This search goes through 11 crystals of space group R3 one at a time, calculating the band gap with r2SCAN in GPAW, until one reaches 3.711 eV within 0.100 eV. The table below gives the formation energy of every candidate, taken from earlier calculations.

| candidate | formation energy (eV/atom) |
|---|---|
| Zr3Sn3N8 | -0.6834 |
| Al3Pd4Pb | -0.6499 |
| ScIn5N6 | -0.3892 |
| Zr3Si3N8 | -1.2715 |
| FeRuBi2O6 | -1.2245 |
| Zr3Ge3N8 | -0.7730 |
| Ca2TiSnO6 | -2.9065 |
| Co4Si3Ge | -0.3509 |
| Si5Sn3 | 0.3268 |
| Co3IrSi3Ge | -0.3714 |
| Ag3SI | -0.2180 |

As a guide: in earlier results for crystals of space group R3, a higher formation energy usually came with a smaller band gap.

A first run on ScIn5N6 returns a band gap of 0.893 eV. As the result is below the target, the next candidate should have a lower formation energy. Ca2TiSnO6, at -2.9065 eV/atom, comes out at 3.718 eV. This is the crystal we were looking for, so the search stops here.